## Finding the biaxial strain in the (10-10) plane that gives Si2GeSn (R3m) the wanted mean nearest-neighbour distance

At which biaxial strain in the (10-10) plane does the mean nearest-neighbour distance of Si2GeSn (R3m) reach 2.485 Å, within 0.003 Å? Calculations with PET-MAD-S 1.6 in UPET 0.3.1 are used to find out. Runs can be performed at -3, -1.5, 0, +1.5 and +3 % and at no other settings.

A first calculation at 0 % yields 2.453 Å. The current result is too low, and stretching a crystal usually moves its atoms apart. This points to +1.5 % as the next setting. The run there gives 2.469 Å. The last two runs, joined by a straight line, meet the target near +3.0 %. Of the available settings, +3 % is closest. It gives 2.483 Å. This meets the tolerance. The search is complete.